The goal is a density of states near the Fermi level of 0.394 states/eV per atom, within 0.020 states/eV per atom, among 9 crystals that contain zirconium. The candidates are calculated one by one with LDA in VASP. For each candidate, the mean nearest-neighbour distance is known from earlier work, and the table below summarises it.

\begin{tabular}{lr}
\hline
candidate & mean nearest-neighbour distance (Å) \\
\hline
ZrRh3 (Cu3Au type) & 2.74 \\
Zr2Ru3MoSi3 (Amm2) & 2.51 \\
ZrPtGe2 (P4/nmm) & 2.68 \\
ZrTiSi2 (Pmmm) & 2.68 \\
ZrHfC2 (P4/mmm) & 2.31 \\
ZrAl (P4/mmm) & 2.95 \\
Zr2NiRuSi2 (R-3m) & 2.49 \\
Zr2Ti3N5 (R-3m) & 2.14 \\
ZrHf2Ti2N5 (R3m) & 2.17 \\
\hline
\end{tabular}

To pick candidates, we rely on what earlier results for crystals that contain zirconium show: those with a larger mean nearest-neighbour distance mostly also have a higher density of states near the Fermi level.

1. The first candidate is ZrRh3, and its density of states near the Fermi level comes out as 0.865 states/eV per atom.
2. That is too high, so a crystal with a smaller mean nearest-neighbour distance is next: Zr2Ti3N5, whose mean nearest-neighbour distance is 2.14 Å. It gives 0.383 states/eV per atom.

That matches the target of 0.394 states/eV per atom closely enough, and this crystal is the one the search was after.